### Selection from crystals that contain arsenic by band gap

Among 11 crystals that contain arsenic, one with a band gap of 1.11 eV within 0.05 eV is searched for. Each candidate is calculated in turn with LDA using GPAW. The crystal structures were relaxed with PBEsol before these calculations. Each candidate is listed below together with its known mean atomic mass.

```json
[
  {"candidate": "Ga3AsPN", "structure": "P3m1", "mean atomic mass (u)": 54.8},
  {"candidate": "Ga3AsPN", "structure": "Imm2", "mean atomic mass (u)": 54.8},
  {"candidate": "GaAlAs2", "structure": "F-43m", "mean atomic mass (u)": 61.6},
  {"candidate": "In2SbAs", "structure": "R3m", "mean atomic mass (u)": 106.6},
  {"candidate": "Al5InAs4P2", "structure": "Pmm2", "mean atomic mass (u)": 50.9},
  {"candidate": "Al2AsP", "structure": "P3m1", "mean atomic mass (u)": 40.0},
  {"candidate": "As2O5", "structure": "Fdd2", "mean atomic mass (u)": 32.8},
  {"candidate": "ZrHfAs4", "structure": "Pmn2_1", "mean atomic mass (u)": 94.9},
  {"candidate": "AlGaInAs3", "structure": "Imm2", "mean atomic mass (u)": 72.7},
  {"candidate": "AlGa4As4P", "structure": "Cm", "mean atomic mass (u)": 63.7},
  {"candidate": "RbMg4ScAs4", "structure": "P2/m", "mean atomic mass (u)": 52.7}
]
```

For crystals that contain arsenic, earlier calculations indicate that the band gap is mostly smaller where the mean atomic mass is higher. Candidates are selected with this in mind.

For AlGa4As4P, the first candidate, the band gap comes out as 0.87 eV.

Too low. A lower mean atomic mass is chosen next, that of Ga3AsPN (P3m1) (54.8 u), which yields 0.00 eV.

The value for Ga3AsPN (P3m1) departs from the target despite the rule of thumb, indicating that the mean atomic mass is not decisive by itself. The search proceeds. Since the value is too low, As2O5 is calculated next for its lower mean atomic mass of 32.8 u. The result is 2.12 eV.

A straight line through the last two results puts the target at a mean atomic mass of about 43.3 u. Al2AsP comes nearest among those left (40.0 u) and gives 1.26 eV.

This is too high, so a crystal with a higher mean atomic mass is taken next: Al5InAs4P2, with 50.9 u. It gives 1.14 eV.

The crystal sought is thus identified after five runs.